The aim is to find the biaxial strain in the (010) plane at which the volume per atom of Cu5AgPt2 (Cmmm) reaches 13.740 Å³, within 0.010 Å³. Calculations with SevenNet-l3i5 in SevenNet are used to answer this. Runs can be performed at -1.5, -0.75, 0, +0.75 and +1.5 %, and at no settings in between.

A first calculation at 0 % returns 13.671 Å³.

At this point the result is too low. It is known that stretching a crystal usually gives it more volume. This points the search toward +0.75 %, where the value is 13.739 Å³. That value is close enough to the target of 13.740 Å³, and no further runs are needed.